**LaNi3 (R-3m): matching a target density by varying the strain along [1-100] under uniaxial stress**

The task was to set the strain along [1-100] under uniaxial stress so that LaNi3 (R-3m) had a density of 8.969 g/cm³, within 0.005 g/cm³. Calculations with PBEsol in VASP answered it. The available settings were -2, -1, 0, +1 and +2 %. No others could be used.

First we tried +2 %. That gave 8.893 g/cm³. Stretching a crystal usually lowers its density. The value so far was too low, so this fixed the side to search. We ran 0 % and obtained 8.945 g/cm³. A straight line through the last two runs reached the target at about -0.9 %. The nearest available setting was -1 %. It gave 8.969 g/cm³. The result was close enough to the target of 8.969 g/cm³. The search ended after three runs.